The question here concerns Cu3AsS4 (Pmn2_1): for what biaxial strain in the (001) plane is its strain normal to the plane equal to -0.534 %, within 0.060 %? I address it with PBE, as implemented in GPAW 26.7.0. The available data are limited to the settings -1, -0.5, +0.5 and +1 %.

I started the search at -1 %, where the value comes out as 0.567 %. The search has so far produced a value that is too high. As a crystal that is stretched in a plane usually gets thinner across it, the setting to try next is -0.5 %. Its result is 0.278 %.

The straight line through the previous two results meets the target near +0.90 %. I chose +1 % as the closest setting and obtained -0.536 %. The result falls within the tolerance, and three runs were enough to reach it.